**SnO (Pmn2_1): number of layers required for a target ionisation energy**

At what number of layers does the ionisation energy of SnO (Pmn2_1) come to 5.149 eV, within 0.030 eV? This is settled by calculations with PBE+D3(BJ) in GPAW. Runs could be performed at 1, 2, 3 and 4 layers and at no other settings.

The search starts at 3 layers, which gives 4.963 eV.

This is too low, and a single run does not show which way to go, so a second run is made at 1 layer. It gives 5.401 eV.

The results at 1 layer and 3 layers bracket the target. A run at 2 layers, between the two, gives 5.135 eV.

This falls within the tolerance, which concludes the search.